We seek, among 17 films that contain silicon, a crystal whose electron affinity is 5.229 eV, to within 0.070 eV. Candidates are calculated one after another with PBE in GPAW. The mean nearest-neighbour distance of each candidate has been calculated before. The table that follows reports these results.

```
candidate         crystal structure    film  mean nearest-neighbour distance (Å)
SiGeO4(001)                    P2/c   9.3 Å                               1.7361
Si5SnC6(10-10)                 P31m   4.8 Å                               1.8330
Si2GeC(11-20)                   R3m   3.4 Å                               1.9443
Si3GeC2(110)                 C222_1   4.6 Å                               1.9211
Ge2SiN4(010)                 P2_1/m   7.6 Å                               1.7610
ScNbSi2(100)                 Pmn2_1   3.7 Å                               2.5322
MgSiN2(100)                  Pna2_1   8.0 Å                               1.7776
HfSiC2(11-20)                   R3m   5.0 Å                               1.9365
SiSnC2(11-20)                   R3m   6.7 Å                               1.9129
MgSiP2(010)                  Pna2_1  12.1 Å                               2.3003
WSiC2(11-20)                    R3m   6.2 Å                               1.8877
ZrSiC2(10-10)                P6_3mc   8.8 Å                               1.9521
Si2GeSnC2(11-20)               P3m1   5.3 Å                               1.9841
Li4SiGeS6(010)                   Cm  11.8 Å                               2.2447
Si3C(11-20)                     R3m   3.4 Å                               1.9191
SnSiO4(100)                     I-4   5.3 Å                               1.7171
Si2SnO6(001)                   C2/c  10.2 Å                               1.7021
```

Among films that contain silicon, a larger mean nearest-neighbour distance has in earlier results mostly gone together with a smaller electron affinity. The search draws on this tendency.

The search starts with Li4SiGeS6(010). The result is 3.566 eV. This is too low, so a crystal with a smaller mean nearest-neighbour distance comes next. It is SiGeO4(001), with a mean nearest-neighbour distance of 1.7361 Å, and it gives 4.310 eV. The next candidate, Si2SnO6(001), has a smaller mean nearest-neighbour distance of 1.7021 Å, since the last result was too low. It gives 5.851 eV. The result exceeds the target. We therefore turn to SnSiO4(100), whose mean nearest-neighbour distance of 1.7171 Å is larger. Its value is 5.210 eV. This value is close enough to the target of 5.229 eV. The search among the crystals ends here.